### In search of the right biaxial strain in the (001) plane: the band gap of MgGeN2 (Pna2_1)

My question here is simple: what biaxial strain in the (001) plane brings the band gap of MgGeN2 (Pna2_1) to 2.314 eV, give or take 0.030 eV? To find out, I ran vdW-DF-cx calculations in SIESTA. I used crystal structures that had already been relaxed with PBEsol. I could only run the calculations at 0, +1, +2 and +3 %, so the answer has to come from those settings.

The first calculation, at +1 %, comes out at 2.681 eV. The value is above the target. With only one point I cannot yet tell the direction, so my second run is at +2 %, giving 2.506 eV. Fitting a straight line to the last two runs points to about +3.1 %. The nearest setting, +3 %, gives 2.333 eV. Since this is within the tolerance, there was no need for another run.